Picking one of the crystals of three elements by its effective hole mass

Among 11 crystals of three elements, we want one whose effective hole mass is 1.01 mₑ, within 0.03 mₑ. The effective hole mass comes from r2SCAN calculations in VASP, one crystal at a time. Here is the band gap for each candidate, taken from earlier calculations.

\begin{tabular}{lr}
\hline
candidate & band gap (eV) \\
\hline
Cd5HgTe6 (Cm) & 0.828 \\
AlB4N5 (R3m) & 3.469 \\
Ga3InN4 (R3m) & 0.910 \\
K2SnI6 (P4/mnc) & 0.942 \\
LiTlCl3 (Fm-3m) & 1.061 \\
CsCaI3 (Cmcm) & 3.967 \\
HfAl2O5 (Cmcm) & 5.856 \\
Cd4Te3S (Cm) & 0.819 \\
GaInP2 (Pmn2\_1) & 1.459 \\
Si5Ge3Sn2 (Cm) & 0.299 \\
Zn3HgSe4 (Cm) & 0.969 \\
\hline
\end{tabular}

Which candidate comes next? For crystals of three elements, earlier results help. A larger band gap there mostly means a larger effective hole mass. The search begins with Si5Ge3Sn2, which gives 0.15 mₑ. The result is too low. Next comes a crystal with a larger band gap. We take CsCaI3 (3.967 eV) and get 1.03 mₑ. The search ends here, after two runs. This is the crystal we looked for.